Search over biaxial strain in its plane for ScAlCl6 (single layer). Target band gap: 3.808 eV within 0.004 eV. Each run is a PBEsol calculation in Quantum ESPRESSO. The choice is limited to 0, +0.75, +1.5 and +3 %. Runs at other settings are not possible.

Run 1, at 0 %: 3.845 eV. Run one was at an extreme setting. The value was above the target. Only one direction is left to search. +0.75 % was tried next. Result: 3.832 eV.

The last two points on a straight line give about +2.13 % for the target. The run goes to +1.5 %, the nearest option, and gives 3.808 eV. The target was 3.808 eV. This result is within the tolerance. No further runs are needed.